Biaxial strain in the (0001) plane as a control on the minimum direct gap of AlGaIn2O6 (R3)

We ask at which biaxial strain in the (0001) plane the minimum direct gap of AlGaIn2O6 (R3) reaches 2.334 eV, within 0.010 eV, and answer with LDA calculations in CP2K. The calculations start from crystal structures that PBEsol has already relaxed. We restrict the search to -4.5, -3, -1.5 and 0 %, since these are the only settings at which a run is possible.

The first run, at 0 %, gives 2.080 eV. Our first choice is the setting at one end of the range, and the result is too low. Only one side is left to search. We continue with −1.5 %, which gives 2.209 eV.

A straight line through the last two runs reaches the target at about −3.0 %. The nearest available setting is −3 %, which gives 2.302 eV. That brings us closer without reaching the target. We go further, to −4.5 %, which gives 2.354 eV. The target, 2.334 eV, lies between the results for −4.5 % and −3 %, but neither is within the tolerance. The closest is −4.5 %, with 2.354 eV. A straight line between the two results reaches the target at about −3.9 %.